How to pick, from crystals of two elements, a crystal with a chosen density

Which of 10 crystals of two elements has a density of 8.327 g/cm³, within 0.300 g/cm³? We calculate the density with PET-MAD-S 1.6 in UPET, one candidate at a time. Each candidate's mean atomic mass is known in advance and appears in the table.

```
candidate    structure  mean atomic mass (u)
ZrAg         CsCl type                 99.55
W3Mo5             C2/m                128.91
YAl3        Cu3Au type                 42.46
Si7Sn               Cm                 39.41
K3P              Fm-3m                 37.07
InBi       zinc blende                161.90
LaZn2             Imma                 89.89
Ag2I3             R-3c                119.29
Pb2O3             Cmcm                 92.48
NbGa2           P6/mmm                 77.45
```

For crystals of two elements, earlier results suggest that a higher mean atomic mass usually goes with a higher density. This helps us decide which candidate to try.

Our first calculation is for W3Mo5, with a result of 13.481 g/cm³.

We are above the target, so we go to NbGa2, whose mean atomic mass of 77.45 u is lower. This gives 8.121 g/cm³.

We are now close enough to the target of 8.327 g/cm³, and this crystal is the one we wanted.